**Looking for a target formation energy among crystals of space group I4/mmm that contain fluorine**

Goal: among 8 crystals of space group I4/mmm that contain fluorine, find one whose formation energy is -2.8089 eV/atom, allowing 0.0200 eV/atom either way. We run PBE in CP2K 2026.2 for one candidate at a time.

Known mean atomic mass of the candidates:

| candidate | mean atomic mass (u) |
|---|---|
| SrPb2F6 | 68 |
| NaLi2F3 | 16 |
| ZnPb2F6 | 66 |
| CdPb2F6 | 71 |
| Na2Li3F5 | 16 |
| MgPb2F6 | 61 |
| Na4LiF5 | 19 |
| Na3Li2F5 | 18 |

The choice is guided by a trend seen in earlier results for crystals of space group I4/mmm that contain fluorine: the ones with a higher mean atomic mass mostly have a higher formation energy. First up is CdPb2F6, with a formation energy of -2.2209 eV/atom. The result is above the target, so we move to a lower mean atomic mass and try NaLi2F3, at 16 u. It gives -2.8089 eV/atom. So this crystal matches within the tolerance, and the search stops here.